This search looked for the share of Al replaced by Ga that brought the band gap of AlN (rock salt) to 1.67 eV, with a tolerance of 0.20 eV, using PBE+D3(BJ) in PySCF. These calculations started from structures that had already been relaxed with PBEsol. The set of settings at which runs could be made was restricted to 0, 25, 50, 75 and 100 %.

A first calculation was made at 75 %. The result was 0.82 eV. The result was too low. With only one point, the direction was unknown, so 100 % was tried next, and it gave 0.54 eV. As the result had moved away from the target, the direction was reversed and 50 % was tried. It gave 1.03 eV. The direction was right but the distance too short, so 25 % was tried next and gave 1.77 eV. With the result within the tolerance around the target of 1.67 eV, the search was complete after four runs.